Our goal is a crystal with a mean nearest-neighbour distance of 2.555 Å, within 0.030 Å, among 13 crystals of four elements. With PET-OMat-S in UPET, we calculate one candidate at a time until we find one. We can use the mean atomic mass, which is already known for all candidates, and which the table below lists.

```
candidate           mean atomic mass (u)
Hf2TaSi2Ge4 (C222)                    98
Si3Ge2SnC2 (Cm)                       47
Mg2Zn5Te6S (R3m)                      84
In6Sb2P3N (P3m1)                      87
Ba2VAsO6 (P4/mmm)                     50
Lu3YNi4Sb4 (P-43m)                   111
Co3Sn2SeS (R3m)                       75
Sc2GeTe2Se2 (Imm2)                    82
HfNbCN (I4_1md)                       74
PdRuSiGe (P2_1)                       77
Ti2MnNiO6 (R3)                        31
Al4In2As3P3 (P3m1)                    55
TaNb3As2N2 (Pmm2)                     80
```

For crystals of four elements, earlier results suggest that a higher mean atomic mass mostly goes with a larger mean nearest-neighbour distance. This trend helps us decide which candidate to try next.

The calculation for TaNb3As2N2, our first candidate, yields 2.407 Å. Because the value is below the target, we look for a higher mean atomic mass and take Hf2TaSi2Ge4 (98 u). Its result is 2.662 Å. A straight line through the last two results puts the target at a mean atomic mass of about 90 u. Of the candidates left, In6Sb2P3N is closest, at 87 u. It gives 2.544 Å. With this result the search is over, because this crystal is the one being sought.